# Which pressure gives Al4SbAsP2 (Pmm2) the wanted minimum direct gap

This entry records a search over pressure for Al4SbAsP2 (Pmm2). The target is a minimum direct gap of 0.724 eV, within 0.008 eV, and each run is a PBE+D3 calculation in CP2K. The available runs cover 0, 1.5, 3 and 6 GPa and nothing in between.

My first calculation is at 0 GPa. It gives 0.740 eV. My first run used a setting at one end of the available range, and the value came out too high. That left only the settings on one side. I ran 1.5 GPa next, and it gave 0.702 eV. I found no setting that works. 0 GPa and 1.5 GPa are neighbouring settings, and the target of 0.724 eV lies between their results, but neither result is within the tolerance. The closer one is 0 GPa, at 0.740 eV. A straight line between the two results reaches the target at about 0.6 GPa.